I look for a Debye temperature of 389.89 K, within 7.00 K, among 10 crystals that contain phosphorus. The calculations are done with PET-OMat-S+D3(BJ) in UPET, one crystal at a time. The table below lists the mean atomic mass of each candidate, which is already known.

```
candidate,mean atomic mass (u)
Ga4InAs2P3 (P1),63.6
Al5As2P3 (I-4m2),37.8
ScAl4Ga2InP8 (Pm),40.9
Al3In3Sb2As3P (P31m),77.1
In2AsP (P3m1),83.9
GaIn2As2P (I-4m2),80.0
Al2AsP (Cm),40.0
CsCdP (P4/nmm),92.1
InP (R-3m),72.9
Cd2Ge2AsP3 (C2),67.2
```

I rely on a pattern seen earlier for crystals that contain phosphorus: those with a higher mean atomic mass mostly show a lower Debye temperature.

1. I start with Al3In3Sb2As3P, whose Debye temperature comes out at 268.46 K.
2. That is too low, so I turn to a crystal with a lower mean atomic mass: ScAl4Ga2InP8, at 40.9 u. It gives 389.23 K.

This is close enough to the target of 389.89 K, so I stop here with this crystal after two runs.